Candidates for a target minimum optical phonon frequency among crystals of space group Cm

Among 10 crystals of space group Cm, a crystal with a minimum optical phonon frequency of 38.17 cm⁻¹ ± 4.00 cm⁻¹ is sought. Candidates are calculated one by one with PET-OMat-S in UPET 0.3.1. For each candidate, the bulk modulus from earlier calculations is as follows.

| candidate | bulk modulus (GPa) |
|---|---|
| Nb3Te5Se | 60.8 |
| Ga3InSb3As | 43.9 |
| TaW5N6 | 357.5 |
| Si6Ge3C | 87.2 |
| Ni2SbAs | 113.5 |
| NiPd2RuSi8 | 136.7 |
| Sc2FeBiO6 | 53.5 |
| TaNb3AsP3 | 184.0 |
| HfNb5C5 | 221.5 |
| GaIn3Bi2Sb2 | 33.2 |

Earlier results for crystals of space group Cm show that those with a higher bulk modulus mostly have a higher minimum optical phonon frequency. This guides the choice of candidates.

First, Nb3Te5Se is calculated, giving 68.07 cm⁻¹. Too high. Moving to a lower bulk modulus, Ga3InSb3As (43.9 GPa) is calculated next and gives 35.60 cm⁻¹. This crystal satisfies the tolerance for the target value 38.17 cm⁻¹, which ends the search after two runs.